# Screening crystals of space group Cmm2 for a target density

To find which of 11 crystals of space group Cmm2 has a density of 3.428 g/cm³ within 0.100 g/cm³, candidates are calculated one at a time with PBE+D3(BJ) in GPAW.

The candidates and their known mean atomic mass are as follows:

| candidate | mean atomic mass (u) |
|---|---|
| ZnSn2O3 | 58 |
| Cu2WSe2S2 | 76 |
| CdSn2O3 | 66 |
| B2PN | 17 |
| ZrTi3N4Cl4 | 36 |
| HfTi3N4Cl4 | 43 |
| CuSn2O3 | 58 |
| MgSn2O3 | 52 |
| B2SbN | 39 |
| B2AsN | 28 |
| Ti3SnN4Cl4 | 38 |

The choice is guided by a trend seen in earlier results for crystals of space group Cmm2: those with a higher mean atomic mass mostly show a higher density. The first candidate is B2SbN, with a density of 4.414 g/cm³. The result is above the target. The next candidate, B2AsN, has a lower mean atomic mass of 28 u and gives 3.366 g/cm³. That matches the target of 3.428 g/cm³, and the search stops with this crystal.